### Screening lanthanum-doped crystals for a given change in volume per atom

The question is which of 9 lanthanum-doped crystals has a change in volume per atom within 0.10 % of 0.54 %. r2SCAN calculations in the unnamed plane-wave code are done for one candidate at a time. For each candidate, the distance to the site's neighbours is already known from earlier calculations and is shown in the table.

| candidate | crystal structure | defect | mean distance to neighbours (Å) |
|---|---|---|---|
| ScNbO4 | P2/c | La-doped, cell of 24 atoms | 2.39 |
| Ba2SiTe4 | P2_1/m | La-doped, cell of 28 atoms | 3.39 |
| Ca3As2P | P-62m | La-doped, cell of 36 atoms | 3.01 |
| SrO2 | Cmcm | La-doped, cell of 36 atoms | 2.48 |
| ThPtSn | half-Heusler | La-doped, cell of 24 atoms | 3.03 |
| YNi | Pnma | La-doped, cell of 32 atoms | 2.95 |
| MgZn2O3 | Pmm2 | La-doped, cell of 48 atoms | 2.27 |
| Ce2ZrS6 | P-3m1 | La-doped, cell of 36 atoms | 2.95 |
| Y3TaO7 | Cmcm | La-doped, cell of 44 atoms | 2.55 |

For lanthanum-doped crystals, earlier results indicate that the change in volume per atom is mostly smaller when the distance to the site's neighbours is larger. This rule guided the next choice.

The first candidate is La-doped YNi, with a change in volume per atom of 0.77 %.

The result is too high, so a crystal with a larger distance to the site's neighbours is chosen next: La-doped Ca3As2P, with 3.01 Å. It gives 0.76 %.

The value is above the target, and La-doped ThPtSn, with a larger distance to the site's neighbours of 3.03 Å, is tried next. It gives 0.25 %.

Based on the results and the rule used to guide the search, the crystal sought should have a distance to the site's neighbours between 3.01 Å and 3.03 Å. None of the remaining candidates falls within these limits, so the search was stopped. The nearest value came from La-doped Ca3As2P (0.76 %).